Screening crystals of three elements by effective hole mass

The question was which of 13 crystals of three elements has an effective hole mass of 0.198 mₑ, within 0.040 mₑ. I calculated the effective hole mass one candidate at a time with PBEsol in Elk. Earlier calculations already give the minimum direct gap of every candidate, listed below.

| candidate | minimum direct gap (eV) |
|---|---|
| TiRuTe (half-Heusler) | 1.4 |
| Mg3Ag2Se4 (P-43m) | 0.7 |
| ScInN2 (R-3m) | 2.5 |
| KSnP (P6_3mc) | 0.9 |
| TiFeTe (half-Heusler) | 1.5 |
| ScIn2N3 (P-3m1) | 1.2 |
| GaInO3 (R-3) | 1.9 |
| Al3AsP2 (Imm2) | 1.5 |
| Mg3Ag2Te4 (P-43m) | 0.8 |
| HfPbO3 (cubic perovskite) | 2.4 |
| Al2InSb3 (I-4m2) | 0.8 |
| AlInP2 (P3m1) | 1.5 |
| LiMgAs (half-Heusler) | 1.6 |

To choose, I relied on what earlier results show for crystals of three elements: where the minimum direct gap is larger, the effective hole mass is mostly larger too.

1. KSnP came first and gave 0.389 mₑ.
2. With the result too high, Mg3Ag2Te4 came next because of its smaller minimum direct gap (0.8 eV). It gave 0.203 mₑ.

This one fits, and the search ended after two runs.